### Finding the biaxial strain in the (111) plane that gives TmYAg2 (Heusler) its wanted volume per atom

The aim is to find the biaxial strain in the (111) plane at which TmYAg2 (Heusler) attains a volume per atom of 23.380 Å³, to within 0.050 Å³. Calculations with MACE-MPA-0 in MACE provide the answer. Runs are available at -1.5, -0.75, 0, +0.75 and +1.5 % and at no other settings.

A first run at 0 % returns 23.803 Å³. The current result is too high, and stretching a crystal usually gives it more volume. The next run therefore uses -1.5 % and yields 23.362 Å³. The value now falls within the tolerance, which ends the search after two runs. From an interpolation between the runs, exactly 23.380 Å³ falls at about -1.439 %.